SiC (P3m1): mean nearest-neighbour distance controlled by biaxial strain in the (0001) plane

Calculations with PET-MAD-S 1.6, carried out in UPET, are used to find the biaxial strain in the (0001) plane that brings the mean nearest-neighbour distance of SiC (P3m1) to 1.8601 Å, within 0.0030 Å. Runs exist for -3.6, -2.4, -1.2 and 0 % only.

The search begins at 0 %, with a result of 1.8864 Å. At this point the value is too high. From physics, stretching a crystal usually moves its atoms apart, so −1.2 % comes next, with a result of 1.8695 Å. A straight line through the last two runs reaches the target at about −1.9 %. The nearest available setting is −2.4 %, which gives 1.8533 Å. Between −2.4 % and −1.2 %, which are neighbours among the available settings, the result passes through 1.8601 Å, yet neither run lands within the tolerance. The search ends with −2.4 % as the closest, at 1.8533 Å. Interpolating linearly gives about −1.9 %.